At which pressure does the lattice parameter b of SbAsTe2Se (C2) reach 7.4956 Å, within 0.0200 Å? Calculations with PBEsol in VASP are used to find out. Only the settings 0, 1, 2, 3 and 4 GPa can be computed.

At 0 GPa, the starting point, the result is 7.9061 Å. The current result is too high, and pressure usually shortens the lattice parameters. This points to 2 GPa as the next setting. The run there gives 7.5985 Å. The last two runs, joined by a straight line, meet the target near 2.7 GPa. Of the available settings, 3 GPa is closest. It gives 7.4978 Å. With the target at 7.4956 Å, the result falls within the tolerance. The search therefore stops.